One candidate at a time, the density is calculated with PBEsol in GPAW until one of 16 crystals that contain iridium gives 16.83 g/cm³ within 0.50 g/cm³. Each candidate's mean atomic mass is already available:

```
candidate,structure,mean atomic mass (u)
IrRuO4,P2_1/c,59.55
Al4Co2NiIr,Pmmm,59.59
NbIrSi,Pnma,104.40
CoIr2Ru3,P-3m1,124.43
Ir2RuSi6,I4/mmm,72.67
Ti6CuIr,Pm-3,67.87
MnIr3,Cu3Au type,157.90
NiIr5,P-6m2,169.97
Pd3Ir3Si2Ge,P-6,113.86
ZrIrSi3,I4mm,73.54
IrSbS,P2_13,115.35
Al9CuAgIr,P4mm,50.54
IrSe2,Pa-3,116.72
CeIr3,R-3m,179.19
BaIn2AgIr,I4mm,133.41
Al4NiIrRu2,R-3m,70.12
```

Guide for the search: in crystals that contain iridium, earlier results pair a higher mean atomic mass mostly with a higher density.

For NbIrSi, calculated first, the result is 11.85 g/cm³. Since the value is below the target, BaIn2AgIr follows, with its higher mean atomic mass of 133.41 u. It gives 9.05 g/cm³. Contrary to the expected trend, BaIn2AgIr ends up further from the target. The mean atomic mass does not account for everything. Being below the target, this result points to a crystal with a higher mean atomic mass. CeIr3, whose mean atomic mass is 179.19 u, gives 17.06 g/cm³. This crystal meets the target within tolerance, found after three runs. End of search.